# Finding the share of Se replaced by P that gives YSe (rock salt) the wanted lattice parameter a

The question is simple to state: what share of Se replaced by P gives YSe (rock salt) a lattice parameter a of 5.6779 Å, to within 0.0010 Å? Calculations with PET-OMAD-S in UPET 0.3.1 provide the answer. For this question, I am limited to 0, 6.25, 12.5 and 25 %.

I begin at 6.25 %, which gives 5.6827 Å. The value so far is too high, but I do not yet know which way to go. A second run at 12.5 % gives 5.6773 Å. With this I have reached 5.6779 Å within the tolerance, after two runs in all. An interpolation between the runs suggests that exactly 5.6779 Å corresponds to about 11.81 %.